The runs below search 12 crystals that contain nitrogen for one whose static permittivity is 28.35, allowing 1.00 either way. Each run covers one candidate and uses r2SCAN in the unnamed plane-wave code.

Previous calculations provide the minimum direct gap of each candidate. They are summarised in the table below.

| candidate | structure | minimum direct gap (eV) |
|---|---|---|
| Si9Ge3N16 | P1 | 4.6 |
| Al5GaN6 | P31m | 4.4 |
| ScAl3N4 | Pm-3m | 2.6 |
| Ge2SiN4 | Cc | 3.3 |
| CuCSN | R3m | 2.8 |
| Al2GaB3N6 | P3m1 | 4.2 |
| Si2GeN4 | I-42d | 4.0 |
| Si2Ge3SnN8 | Pm | 2.8 |
| TiZnN2 | P3m1 | 1.6 |
| Al5In3N8 | Pm | 2.1 |
| Y2Sc3GaN6 | R3 | 2.3 |
| AlGa5N6 | P3m1 | 2.6 |

Within crystals that contain nitrogen, previous results show an opposite trend between the two properties: as the minimum direct gap increases, the static permittivity mostly decreases. The next candidate is chosen with this in mind.

1. The search starts with CuCSN, whose static permittivity turns out to be 5.34.
2. To bring the result up, the search picks a crystal with a smaller minimum direct gap: Y2Sc3GaN6 (2.3 eV). It gives 28.84.

This is the crystal that was looked for, found after two runs.